The minimum optical phonon frequency of crystals with the Heusler structure: looking for a match

Among 14 crystals with the Heusler structure, the search is for a crystal with a minimum optical phonon frequency of 62 cm⁻¹, allowing 6 cm⁻¹. Each candidate's minimum optical phonon frequency is computed in turn with PBEsol in GPAW 26.7.0.

As a guide, the following table gives the mean atomic mass of each crystal, already known.

| candidate | mean atomic mass (u) |
|---|---|
| GaPt2W | 160.9 |
| CrBe2Co | 32.2 |
| LaZnHg2 | 151.4 |
| Co2PtGe | 96.4 |
| Co2NiGe | 62.3 |
| Al2CoRu | 53.5 |
| SrTlHg2 | 173.3 |
| GaCo2Re | 93.4 |
| LiCrRu2 | 65.3 |
| TiAl2Ru | 50.7 |
| Co2PdGe | 74.2 |
| LiGa2Ni | 51.3 |
| LiSc2Rh | 49.9 |
| Al2PtIr | 110.3 |

In crystals with the Heusler structure, as earlier calculations show, a higher mean atomic mass mostly coincides with a lower minimum optical phonon frequency. The search takes this tendency as its guide. The first candidate is Co2PtGe, whose minimum optical phonon frequency comes out as 121 cm⁻¹. The result exceeds the target, and the search turns to a higher mean atomic mass. The choice is LaZnHg2, at 151.4 u, which yields 75 cm⁻¹. Linear estimation gives a mean atomic mass of about 166.9 u for the target. Among the candidates left, GaPt2W lies nearest at 160.9 u, and its result is 73 cm⁻¹. Too high, then. Moving to a higher mean atomic mass leads to SrTlHg2 (173.3 u), for which the calculation returns 61 cm⁻¹. The result identifies this crystal as the one sought, which concludes the search.